Among 8 crystals of three elements, a crystal with a bulk modulus of 43 GPa, within 4 GPa, is sought. Each bulk modulus comes from a PBE calculation in the unnamed code, done one candidate after another. For the candidates, earlier calculations provide the volume per atom listed here.

```
candidate         structure  volume per atom (Å³)
CuInS2         chalcopyrite                  21.8
ZnSnP2                I-42d                  23.2
In3SbTe2               Immm                  30.2
LaAlO3     cubic perovskite                  11.1
BaSnO3     cubic perovskite                  14.6
LiGeN                P6_3mc                  12.4
BaZrO3     cubic perovskite                  15.1
CsSnI3     cubic perovskite                  49.3
```

Among crystals of three elements, a larger volume per atom has mostly gone with a lower bulk modulus in earlier results. The search uses this as a guide.

1. The search begins with LaAlO3, which gives 192 GPa.
2. Since the result is too high, CsSnI3 is chosen for its larger volume per atom (49.3 Å³). It gives 15 GPa.
3. Too low. Next comes In3SbTe2, whose volume per atom is smaller at 30.2 Å³, and it gives 43 GPa.

This matches the target of 43 GPa within the tolerance, and after three runs the crystal sought has been found.